This search looks among 11 crystals with the fluorite structure for one whose lattice parameter a is 5.107 Å within 0.040 Å, calculating candidates one by one with PBE+D3(BJ) in VASP 6.6.1. The following table collects the mean atomic mass, which is known in advance for all candidates.

| candidate | mean atomic mass (u) |
|---|---|
| HgF2 | 79.5 |
| SnO2 | 50.2 |
| CdF2 | 50.1 |
| HfO2 | 70.2 |
| NbH2 | 31.6 |
| ZrO2 | 41.1 |
| CoSi2 | 38.4 |
| NiSi2 | 38.3 |
| MgH2 | 8.8 |
| TcN2 | 41.7 |
| BaF2 | 58.4 |

Earlier results for crystals with the fluorite structure show that those with a higher mean atomic mass mostly have a larger lattice parameter a, and this guided the choice of candidates. For the first candidate, TcN2, the calculation gives 4.830 Å. Since the result lies below the target, we turn to a crystal with a higher mean atomic mass, namely SnO2 (50.2 u), which yields 5.116 Å. The search thus ends with this crystal as the one that was sought.